**The strain along [0001] under uniaxial stress at which Ti2Te3 (P-31c) reaches a set transverse strain**

The task is to find the strain along [0001] under uniaxial stress at which the transverse strain of Ti2Te3 (P-31c) reaches −0.42 %, within 0.04 %. Calculations with r2SCAN in VASP answer this. Calculations are available only at -1.6, -0.8, +0.8 and +1.6 %.

The starting point is −0.8 %. There the value is 0.22 %. A result that is too high calls for a change of setting. The change is chosen because a crystal that is stretched in one direction usually shrinks across it. +0.8 % is taken next. It yields −0.21 %. A linear estimate gives about +1.58 %. The run is made at +1.6 %, as close as the settings allow. The result is −0.43 %. This is within the tolerance. The search ends here.